Data on Cr2MoCN2 (Amm2): lattice parameter c versus pressure

The aim here is to find the pressure at which the lattice parameter c of Cr2MoCN2 (Amm2) reaches 14.4237 Å within 0.0050 Å, using MACE-MPA-0 calculations in MACE. Runs are available at 0, 2, 4 and 6 GPa and at no other settings, which means the setting in question can only be one of these.

The search begins at 4 GPa, where the result is 14.3907 Å. It is known that pressure usually shortens the lattice parameters. With the current value too low, this pointed the search toward 2 GPa, and the run there gave 14.4238 Å. The target of 14.4237 Å is reached at 2 GPa, which gives 14.4238 Å, after two runs.